The question: at which strain along [001] under uniaxial stress does the uniaxial stress of NiRuSi2 (P2_1) reach 1.90 GPa, within 0.40 GPa? We answer it with PBEsol calculations in VASP 6.6.1. Only -1.6, -0.8, +0.8 and +1.6 % can be used as settings.

Starting at -0.8 % gives -2.13 GPa.

The value so far is too low. Since more stretching needs more tensile stress, the next setting is +0.8 %. It gives 1.94 GPa.

The tolerance is met, and no further run is needed.